Which of these 9 crystals that contain lead has a formation energy of -0.776 eV/atom, within 0.090 eV/atom? We find out by calculating one candidate after another with PBE in VASP 6.6.1. The mean atomic mass of every candidate is already known:

```
candidate    structure  mean atomic mass (u)
Zn2PbBi             Pm                 136.7
PbGeO3             R32                  65.6
AuRhPb4           I422                 188.1
La2MnZn4Pb        Cmcm                 100.2
ErCr6Pb6          Cmmm                 132.5
MgPbTeSe           R3m                 109.5
K2Si2Pb2O7         P-3                  50.8
CaHfSnPbO6        Pmm2                  64.0
Mg2Pb3Se2S3        R3m                  92.4
```

In earlier results for crystals that contain lead, mean atomic mass and formation energy mostly rise together: a higher mean atomic mass, a higher formation energy. That tells us where to look. First candidate: La2MnZn4Pb. Its formation energy comes out at -0.289 eV/atom. Above target. Next is PbGeO3, with a lower mean atomic mass of 65.6 u. Result: -1.182 eV/atom. Linear estimate from the last two results: a mean atomic mass of about 81.3 u. The closest remaining candidate is Mg2Pb3Se2S3 (92.4 u). Result: -0.814 eV/atom. This crystal meets the condition, and the search ends here.